Which of these 12 crystals of space group Pnma has a formation energy of -1.44 eV/atom, within 0.10 eV/atom? We find out by calculating one candidate after another with MACE-MPA-0+D3(BJ) in MACE. For every candidate, the mean nearest-neighbour distance is available from earlier calculations. They are listed below.

```
candidate  mean nearest-neighbour distance (Å)
BaH2                                      2.64
BiClO                                     2.45
Sb2Te3                                    2.91
YAlO3                                     1.98
TiO2                                      1.86
Gd2Se2O                                   2.50
Sb2Se2S                                   2.63
PbZrO3                                    2.21
HgO                                       2.07
Sb2S3                                     2.54
LaLuO3                                    2.22
Na2S                                      2.74
```

The choice is guided by earlier results for crystals of space group Pnma, in which a larger mean nearest-neighbour distance mostly meant a higher formation energy.

The first run, for Sb2Se2S, gives -0.31 eV/atom. Too high, so we go to a smaller mean nearest-neighbour distance: BiClO (2.45 Å), which gives -1.46 eV/atom. This crystal meets the condition, and the search ends here.